Screening point defects in crystals that contain nitrogen for a target substitution energy

This search looks for a crystal with a substitution energy of 6.7 eV, within 0.2 eV, among 11 point defects in crystals that contain nitrogen. Each candidate is calculated separately with PET-OMat-S as implemented in UPET.

The change in volume per atom of each candidate is known from earlier calculations and is listed below.

| candidate | crystal structure | defect | change in volume (%) |
|---|---|---|---|
| Hf3TiN4 | Pm-3m | V-doped, cell of 32 atoms | -0.2 |
| Sc3Te3N | P-62m | Si-doped, cell of 28 atoms | 2.3 |
| WMoN2 | P6_3/mmc | Mn-doped, cell of 32 atoms | -0.8 |
| Hf3Ge3N8 | P-6 | Bi-doped, cell of 28 atoms | 3.9 |
| Sc4InN5 | I4/m | Al-doped, cell of 30 atoms | -1.5 |
| AlGa3In2N6 | P3m1 | Ti-doped, cell of 48 atoms | 0.8 |
| Si3N4 | I-43d | Bi-doped, cell of 28 atoms | 6.2 |
| Zr3Hf3C2N2 | Pm | Se-doped, cell of 30 atoms | 3.9 |
| Ga3InN4 | P3m1 | Si-doped, cell of 32 atoms | -1.5 |
| YScInN3 | Imm2 | Sn-doped, cell of 54 atoms | -0.1 |
| MoN | P6_3/mmc | Mn-doped, −0.8% biaxial strain in the (0001) plane, cell of 32 atoms | -0.4 |

Among point defects in crystals that contain nitrogen, a larger change in volume per atom has in earlier results mostly gone with a higher substitution energy, and the choice is made accordingly. The search begins with Se-doped Zr3Hf3C2N2, which gives 3.2 eV. Since the value falls short of the target, the search moves to a larger change in volume per atom and takes Bi-doped Si3N4 (6.2 %). Its result is 6.7 eV. With this result the target of 6.7 eV is met within the tolerance, and the search among the crystals ends here.